For MoB (Cmcm), we look for the biaxial strain in the (010) plane that gives a mean nearest-neighbour distance of 2.055 Å, accepting a deviation of 0.001 Å. The runs are done with VASP 6.6.1 at the LDA level. The runs can only be carried out at the following settings: -0.5, 0, +0.5 and +1 %.

At 0 %, the first calculation gives 2.063 Å.
Known from physics: stretching a crystal usually moves its atoms apart. With the current value too high, the search moves to −0.5 % and obtains 2.055 Å.
The target is reached within the tolerance after two runs, and the search is complete.